## A search for a given change in volume per atom among point defects in crystals that contain sulfur

We search 11 point defects in crystals that contain sulfur for a change in volume per atom of −1.83 %, within 0.10 %, using PBE+D3(BJ) calculations in the unnamed code, one candidate after another.

From earlier calculations, the distance to the site's neighbours is already known for each candidate:

| candidate | crystal structure | defect | mean distance to neighbours (Å) |
|---|---|---|---|
| Ga3InS4 | P3m1 | Cd-doped, cell of 32 atoms | 2.52 |
| GaIn3Se2S2 | P3m1 | P-doped, cell of 32 atoms | 2.51 |
| WS2 | R3m | 4.17% Sb | 2.73 |
| W2SeS3 | C2/m | Bi-doped, cell of 24 atoms | 2.67 |
| Sn4Se3S5 | Cm | Sb-doped, cell of 24 atoms | 2.99 |
| ZrHfSe2S2 | P3m1 | Cl-doped, cell of 24 atoms | 2.66 |
| Ge5Se3S7 | P3m1 | 3.57% Cl | 2.62 |
| ZrSeS | C2/m | P-doped, cell of 36 atoms | 2.55 |
| Zr2TeS3 | P3m1 | 16.7% P, +3% biaxial strain in the (0001) plane | 2.57 |
| Pt3Se4S2 | C2/m | Cl-doped, cell of 27 atoms | 2.60 |
| MoS2 | P6_3/mmc | P-doped, +0.75% biaxial strain in the (0001) plane, cell of 24 atoms | 2.41 |

For point defects in crystals that contain sulfur, the distance to the site's neighbours and the change in volume per atom mostly rise together in earlier results, with a larger distance to the site's neighbours going with a larger change in volume per atom. The choice below follows this.

We start with Cd-doped Ga3InS4. Its change in volume per atom comes out as −1.21 %.

Too high. A smaller distance to the site's neighbours is needed, so P-doped GaIn3Se2S2 (2.51 Å) is next, giving −0.84 %.

Contrary to the rule of thumb, the result for P-doped GaIn3Se2S2 lies further from the target, which shows that distance to the site's neighbours is not all that matters. We carry on. Since the result is too high, we pick a crystal with a smaller distance to the site's neighbours, namely P-doped MoS2 (2.41 Å), and get −1.80 %.

Here the search ends, since this is the crystal we wanted.